## Finding the strain along [100] under uniaxial stress at which AlInAsP (Pmm2) reaches a target uniaxial stress

The question addressed here is the strain along [100] under uniaxial stress needed for the uniaxial stress of AlInAsP (Pmm2) to reach 1.45 GPa within 0.20 GPa. It is answered by PBE calculations run in VASP 6.6.1. Calculations are available only at -2, -1, +1 and +2 %.

At +1 %, the starting point, the value is 0.92 GPa. It is known that more stretching needs more tensile stress. Given a result that is too low, the search continued with +2 %, which gave 1.81 GPa. The neighbouring settings +1 % and +2 % give results on either side of 1.45 GPa, both outside the tolerance. No setting in the search satisfies it. The best available is +2 %, with 1.81 GPa, while a linear estimate puts the target at about +1.6 %.